Which of 8 crystals that contain oxygen has a minimum direct gap of 0.797 eV, to within 0.100 eV? Each candidate is calculated in turn with BLYP in VASP 6.6.1. The geometries come from an earlier relaxation with r2SCAN. For each candidate, the mean atomic mass is known in advance:

\begin{tabular}{lr}
\hline
candidate & mean atomic mass (u) \\
\hline
Zn2SnO4 (Imma) & 44.8 \\
SiGeO4 (P2) & 27.5 \\
Nb2O5 (Pmmn) & 38.0 \\
Mg2SnO4 (Imma) & 33.0 \\
NaSbO3 (Cmcm) & 38.5 \\
SiGeO4 (Cc) & 27.5 \\
Ag3PO4 (R3c) & 52.3 \\
ZrTi3O8 (Pm) & 30.2 \\
\hline
\end{tabular}

In earlier results for crystals that contain oxygen, those with a higher mean atomic mass have mostly had a smaller minimum direct gap. This trend, which holds for crystals that contain oxygen, is used to guide the choice. Mg2SnO4 is tried first and gives 2.938 eV. The result exceeds the target, so a crystal with a higher mean atomic mass is needed. Zn2SnO4, with 44.8 u, gives 1.146 eV. This is too high, so a crystal with a higher mean atomic mass is tried next: Ag3PO4, whose mean atomic mass is 52.3 u. It gives 0.832 eV. This crystal is therefore the one that was looked for, and no further candidates need checking.